# Target mean nearest-neighbour distance in crystals of space group Cmcm that contain oxygen

Among 9 crystals of space group Cmcm that contain oxygen, one with a mean nearest-neighbour distance of 2.55 Å, within 0.02 Å, is sought. The mean nearest-neighbour distance is obtained with PBE in VASP 6.6.1, one candidate per run. The candidates and their known mean atomic mass are as follows.

```json
[
  {"candidate": "Hf3GeO8", "mean atomic mass (u)": 61},
  {"candidate": "CaCuO2", "mean atomic mass (u)": 34},
  {"candidate": "CrBiO4", "mean atomic mass (u)": 54},
  {"candidate": "SrHgTeO", "mean atomic mass (u)": 108},
  {"candidate": "SrZnTeO", "mean atomic mass (u)": 74},
  {"candidate": "MgTi2O5", "mean atomic mass (u)": 25},
  {"candidate": "TiFe2O5", "mean atomic mass (u)": 30},
  {"candidate": "SrCdTeO", "mean atomic mass (u)": 86},
  {"candidate": "MgSeO4", "mean atomic mass (u)": 28}
]
```

Among crystals of space group Cmcm that contain oxygen, a higher mean atomic mass has mostly gone with a larger mean nearest-neighbour distance in earlier results. The choice of candidates follows this trend.

Starting with CrBiO4, the result is 1.92 Å. The value falls short of the target, so the search moves to a higher mean atomic mass. SrHgTeO, at 108 u, gives 2.54 Å. This is within the tolerance. The search ends after two runs with this crystal.